On the pressure required for a given volume per atom of Sc2Ge2Te3S2 (Cm)

For Sc2Ge2Te3S2 (Cm), the pressure is sought at which the volume per atom equals 24.581 Å³ within a tolerance of 0.100 Å³. The calculations are done with WC in SIESTA 5.4.2. Only the settings 0, 1.5, 3 and 6 GPa are available for the runs.

A first run is made at 0 GPa. It gives 25.365 Å³. The current value is too high. It is known that pressure lowers the volume per atom, so the search continues with 1.5 GPa, which yields 24.638 Å³. This is within the tolerance, and the search ends here.